Dependence of the maximum zone-centre phonon frequency without LO shift of TiO2 (P4_2/mnm) on biaxial strain in the (001) plane

Using PBEsol in VASP 6.6.1, we search for the biaxial strain in the (001) plane at which TiO2 (P4_2/mnm) has a maximum zone-centre phonon frequency without LO shift of 784.4 cm⁻¹, to within 2.0 cm⁻¹. Calculations are available only at -1, -0.5, 0, +0.5 and +1 %.

At -0.5 %, the first calculation yields 803.0 cm⁻¹.
With the value too high and only one point available, the direction is unclear. A second run at +0.5 % gives 784.9 cm⁻¹.
This result lies within the tolerance, which ends the search after two runs.